**Searching among crystals that contain selenium for a given mean nearest-neighbour distance**

Among 10 crystals that contain selenium, the aim is to find one whose mean nearest-neighbour distance is 2.571 Å, within 0.020 Å. Each candidate is calculated in turn with PET-OMat-S using UPET 0.3.1. For each candidate, the mean atomic mass is already known:

| candidate | structure | mean atomic mass (u) |
|---|---|---|
| Li2TaNbSe6 | P4/m | 76.16 |
| Al2Se3 | P6_1 | 58.18 |
| Pb7Te6Se | C2/m | 163.93 |
| BeAg2SnSe4 | I-4 | 82.42 |
| CuBiSeO | P4/nmm | 91.87 |
| KLuTeSe | Pmm2 | 105.16 |
| Mg8SeS7 | P3m1 | 31.11 |
| Mg6Cd2Se3S5 | P3m1 | 47.99 |
| CoH2SeO5 | C2/c | 24.44 |
| Li2Sb2Se3S | Pm | 65.80 |

Among crystals that contain selenium, a higher mean atomic mass has mostly gone with a larger mean nearest-neighbour distance in earlier results, and the search uses this as a guide.

First, CoH2SeO5 is calculated. Its mean nearest-neighbour distance is 1.493 Å. The result is below the target. The next candidate, CuBiSeO, has a higher mean atomic mass of 91.87 u and gives 2.434 Å. On a straight line through the two latest results, the target corresponds to a mean atomic mass near 101.69 u. Next is KLuTeSe, the closest of those left at 105.16 u. It gives 2.884 Å. The search ended without a match. Judging by the results so far and the rule that guided the search, the wanted crystal should have a mean atomic mass between 91.87 u and 105.16 u, but none of the untried candidates falls in that range. The closest result was that of CuBiSeO, at 2.434 Å.